**Strain along [11-20] under uniaxial stress as a means of setting the volume per atom of MoC (WC type)**

The aim is to find the strain along [11-20] under uniaxial stress at which MoC (WC type) has a volume per atom of 10.344 Å³, to within 0.009 Å³. Calculations were carried out with PBE in VASP. The available settings are limited to -1.5, -0.75, 0, +0.75 and +1.5 %.

The value obtained at 0 %, the starting point, is 10.390 Å³. So far the value is too high. It is known that stretching a crystal usually gives it more volume. The search therefore continues with −1.5 %, and the result is 10.300 Å³. A straight line through the last two runs reaches the target at about −0.77 %. The nearest available setting, −0.75 %, gives 10.345 Å³. This value meets the target within the tolerance, and the search is therefore complete.